For YOs2 (P6_3/mmc), the biaxial strain in the (0001) plane is adjusted until the density comes to 14.71 g/cm³, within 0.02 g/cm³. The density is calculated with PET-OMAD-S in UPET. Runs are available only at 0, +1.2, +2.4 and +3.6 %.

The first setting is +3.6 %. It gives 14.43 g/cm³.

The last result was too low. The next setting was chosen on the side indicated by a known effect. That effect is that stretching a crystal usually lowers its density. With +1.2 %, the value is 14.70 g/cm³. No further runs are needed. The tolerance is met.